Target: density of states near the Fermi level of ZrNbF6 (Fm-3m) equal to 0.923 states/eV per atom ± 0.010 states/eV per atom, varying the biaxial strain in the (001) plane. Method: PBEsol, run in VASP. The set of permitted settings is restricted to -3, -1.5, 0, +1.5 and +3 %.

Starting at 0 %, the result is 0.982 states/eV per atom. Result above target, direction unknown. Second run at -1.5 %: 0.929 states/eV per atom. The result lies within the tolerance, so the search ends here.